This part concerns Zr2TiGeO8 (Cm). Using SevenNet-0 calculations in SevenNet 0.13.0, I search for the biaxial strain in the (010) plane at which its mean nearest-neighbour distance is 1.8650 Å, give or take 0.0010 Å. I have set up calculations at -3.6, -2.4, -1.2 and 0 % only. Settings between these values are not possible.

I started at -2.4 %, which gives 1.8746 Å.

The value so far was too high. Since stretching a crystal usually moves its atoms apart, I moved to -3.6 %, on the side this points to, and obtained 1.8652 Å. The run at -3.6 % gives 1.8652 Å, which meets the target. I needed two runs.